Which strain along [100] under uniaxial stress gives SiGe5 (Imm2) the wanted band gap

The question is at which strain along [100] under uniaxial stress the band gap of SiGe5 (Imm2) reaches 0.621 eV, within 0.020 eV. I answered it with r2SCAN calculations in GPAW. These values rest on structures relaxed with PBEsol. We can only run the calculations at -3, -2, -1 and 0 %.

The first run, at -2 %, gives 0.427 eV. Too low. One point does not tell which way to move, so the next run is at -3 % and gives 0.293 eV.

The linear estimate from the last two runs is about -0.6 %. The closest setting available is -1 %, giving 0.545 eV. The last two runs give a linear estimate of about -0.4 %. The next run is at 0 %, the nearest setting, and gives 0.635 eV. This meets the target of 0.621 eV within the tolerance, and the search stops after four runs.